From 15 films with (10-10) faces, a crystal with a surface energy of 0.48 J/m², within 0.10 J/m², is to be found. Candidates are calculated singly with SevenNet-l3i5 in SevenNet 0.13.0.

The table below lists the mean nearest-neighbour distance of every candidate, as obtained in earlier calculations.

| candidate | crystal structure | film | mean nearest-neighbour distance (Å) |
|---|---|---|---|
| Mn3Ir(10-10) | P6_3/mmc | 4.5 Å | 2.49 |
| BaAu5(10-10) | P6/mmm | 4.0 Å | 2.87 |
| InCuO2(10-10) | R-3m | 4.8 Å | 1.89 |
| ZrHf2CN2(10-10) | P-3m1 | 5.6 Å | 2.10 |
| ZnAu(10-10) | NiAs type | 10.5 Å | 2.66 |
| Hf2TaC3(10-10) | P-3m1 | 5.6 Å | 2.13 |
| CsTlI2(10-10) | P-3m1 | 9.0 Å | 3.49 |
| TiSe(10-10) | NiAs type | 8.7 Å | 2.52 |
| ScAl2N3(10-10) | P-3m1 | 9.1 Å | 1.97 |
| VMoN2(10-10) | P-3m1 | 7.2 Å | 2.07 |
| FeSi(10-10) | NiAs type | 4.8 Å | 2.25 |
| ZnCoTe2(10-10) | P-3m1 | 7.3 Å | 2.59 |
| ZrHfC2(10-10) | R-3m | 4.7 Å | 2.15 |
| NbN(10-10) | NiAs type | 7.8 Å | 2.19 |
| Pt2Ge(10-10) | P-62m | 17.8 Å | 2.52 |

The choice is guided by a trend seen in earlier results for films with (10-10) faces: as the mean nearest-neighbour distance rises, the surface energy mostly falls.

The search starts with ZrHf2CN2(10-10), for which 2.56 J/m² is obtained. Too high. A larger mean nearest-neighbour distance is chosen next, that of ZnAu(10-10) (2.66 Å), which yields 0.50 J/m². With two runs made in total, this crystal is identified as the one sought.